## Finding the share of In replaced by Al that gives InN (zinc blende) its wanted bulk modulus

For InN (zinc blende), we search for the share of In replaced by Al that brings the bulk modulus to 170 GPa, within 3 GPa. Each run uses PBEsol in GPAW 26.7.0. The available runs use 0, 25, 50, 75 and 100 %, and nothing lies in between.

At 100 %, the first calculation yields 202 GPa. The search starts at the end of the available range, but the value there is too high. As a result, every remaining candidate lies on one side, and 50 % comes next. It yields 168 GPa. This lies within the tolerance, so the search stops after two runs. Exactly 170 GPa would correspond to about 52.9 %, interpolating between the runs.